Which of 14 films with (110) faces has a maximum atomic spin moment of 4.057 μB, within 0.100 μB? The maximum atomic spin moment is calculated with LDA in SIESTA for one candidate at a time.

Previously calculated densities of states near the Fermi level of the candidates are as follows.

| candidate | crystal structure | film | DOS within 0.2 eV of the Fermi level (states/eV per atom) |
|---|---|---|---|
| MnNiSb(110) | half-Heusler | 4.1 Å | 0.562 |
| MnZnS2(110) | P4/mmm | 4.9 Å | 0.320 |
| AlFeRh2(110) | – | 8 Å, Fe at the surface | 0.744 |
| Fe2RuOs(110) | – | 8 Å, Os at the surface | 1.298 |
| Fe3Ni5Cu2(110) | – | 9 Å, Cu at the surface | 0.821 |
| Mn2Fe3Ni5(110) | – | 9 Å, Mn at the surface | 1.020 |
| CoNiPd2(110) | Pmmm | 4.3 Å | 1.455 |
| MnNi2Sb(110) | Heusler | 8.3 Å | 0.617 |
| FeRu(110) | – | 8 Å, Ru at the surface | 1.481 |
| CdCoIrSi(110) | P4mm | 8.0 Å | 0.824 |
| Ga6Co4Cu5(110) | – | 10 Å, Co at the surface | 0.904 |
| MnFe(110) | CsCl type | 5.9 Å | 1.581 |
| MnGa(110) | P4/mmm | 11.3 Å | 0.630 |
| MnCoNi2(110) | Pmmm | 7.9 Å | 1.429 |

Guide for the choice: in earlier results on films with (110) faces, those with a higher density of states near the Fermi level mostly had a smaller maximum atomic spin moment.

Starting with Fe2RuOs(110), the calculation gives 2.597 μB.

That is too low. Next comes a crystal with a lower density of states near the Fermi level: AlFeRh2(110), at 0.744 states/eV per atom. It gives 3.185 μB.

Below target. MnZnS2(110), whose density of states near the Fermi level is lower at 0.320 states/eV per atom, gives 4.061 μB.

This crystal is the one sought. Search complete.